### Selecting from crystals that contain zinc by bulk modulus

The question here is which of 15 crystals that contain zinc has a bulk modulus of 50.0 GPa, within 1.0 GPa. The bulk modulus is calculated for one candidate at a time with PBEsol in ABINIT. Each candidate's formation energy has been calculated before, and the table below summarizes these results.

| candidate | formation energy (eV/atom) |
|---|---|
| Zn2HgSe2S (I-4m2) | -0.5299 |
| Zn3HgSe2S2 (P3m1) | -0.5756 |
| MgZn2Se2S (I-4m2) | -0.8747 |
| Zn2BeS3 (R3m) | -0.8847 |
| ZnBeTeSe (P3m1) | -0.5200 |
| MgZn2TeS2 (P3m1) | -0.8231 |
| CaZn3O4 (P-43m) | -1.7882 |
| Zn2CdTeS2 (P3m1) | -0.5645 |
| ZnTe (zinc blende) | -0.3947 |
| Zn2CdSe2S (I-4m2) | -0.6568 |
| ZnIn2 (fluorite) | 0.0404 |
| MgZnSe2 (P3m1) | -0.9223 |
| Zn3HgSeS3 (P3m1) | -0.5988 |
| Zn3CdSeS3 (P3m1) | -0.7155 |
| ZnHg2Te3 (P3m1) | -0.2033 |

The choice is guided by earlier results for crystals that contain zinc, where the bulk modulus is mostly lower when the formation energy is higher. The first candidate is Zn3HgSe2S2, whose bulk modulus comes out as 66.8 GPa. With the last result too high, ZnHg2Te3 is chosen next for its higher formation energy of -0.2033 eV/atom. Its calculation gives 43.4 GPa. Following a straight line through the previous two results, the target should lie at a formation energy near -0.3083 eV/atom. Of the crystals not yet calculated, ZnTe (-0.3947 eV/atom) is closest, giving 50.2 GPa. After three runs, ZnTe gives 50.2 GPa, close enough to 50.0 GPa to end the search.